### Crystals of three elements selected by maximum zone-centre phonon frequency without LO shift

Among 9 crystals of three elements, one with a maximum zone-centre phonon frequency without LO shift of 509.0 cm⁻¹ within 20.0 cm⁻¹ is sought. Candidates are calculated one after another using PET-OMat-S in UPET. The mean nearest-neighbour distance of every candidate is known from earlier calculations and is given in the following table.

```
candidate             mean nearest-neighbour distance (Å)
MnAlAu2 (Heusler)                                    2.76
ZrGeN2 (P-6m2)                                       2.30
Hg4Se3S (P-43m)                                      2.65
TiSiN (Pmn2_1)                                       1.92
VW2N3 (P-6)                                          2.03
ScAlN2 (P4/mmm)                                      2.17
W2MoO9 (Cmmm)                                        1.92
Nb2Al3Ni (P6_3/mmc)                                  2.58
YPtSn (half-Heusler)                                 2.88
```

In earlier work on crystals of three elements, crystals with a larger mean nearest-neighbour distance were mostly found to have a lower maximum zone-centre phonon frequency without LO shift. The search uses this tendency to select candidates.

1. MnAlAu2 is taken first and gives 199.0 cm⁻¹.
2. Since the result is too low, ZrGeN2 is chosen next for its smaller mean nearest-neighbour distance (2.30 Å). Its calculation yields 518.7 cm⁻¹.

This crystal is therefore the one sought, and the search ends.